### Searching crystals of space group P-42_1m for a target elastic constant C13

Calculations with PBEsol in the unnamed code are run on one candidate at a time to find which of 8 crystals of space group P-42_1m has an elastic constant C13 of 161.25 GPa, within 4.00 GPa.

Earlier calculations give the formation energy of each candidate, and these values are listed in the following table.

| candidate | formation energy (eV/atom) |
|---|---|
| ScAgS2 | -1.25 |
| SnSiO4 | -2.15 |
| TiVO4 | -2.75 |
| MgTe3 | -0.23 |
| HfSnO4 | -2.59 |
| YAgS2 | -1.39 |
| RuWO4 | -1.67 |
| GeSnO4 | -1.71 |

In earlier results for crystals of space group P-42_1m, a lower elastic constant C13 mostly appears together with a higher formation energy, and the search used this relation to decide which candidates to calculate.

For MgTe3, the first crystal tried, the result is 11.45 GPa. The value falls short, so SnSiO4 is calculated next, as its formation energy of -2.15 eV/atom is lower. This gives 160.57 GPa. This crystal is the one that was looked for, and the search stopped here.